# Target volume per atom for AlInO3 (R3c): a search over strain along [1-100] under uniaxial stress

The aim is to find the strain along [1-100] under uniaxial stress at which AlInO3 (R3c) has a volume per atom of 10.27 Å³, to within 0.01 Å³. I use PET-OMAD-S in UPET 0.3.1. I can run calculations only at the following settings: -0.75, 0, +0.75 and +1.5 %.

The first run, at 0 %, gives 10.22 Å³. So far the result is too low. Because stretching a crystal usually gives it more volume, the next run used +1.5 %. It gives 10.28 Å³. This meets the target within the tolerance, which ends the search after two runs. I estimate by interpolation that exactly 10.27 Å³ corresponds to about +1.250 %.